For AlIn2AsP2 (P3m1), we search for the biaxial strain in the (0001) plane that gives a volume per atom of 24.84 Å³, within 0.08 Å³. Each run uses GFN1-xTB in tblite. Only -3, -1.5, 0, +1.5 and +3 % are available as settings for the runs.

We start at 0 % and get 24.54 Å³. With the value too low, we turn to +1.5 %, because stretching a crystal usually gives it more volume. This run gives 24.89 Å³. That is within the tolerance, so no further runs are needed.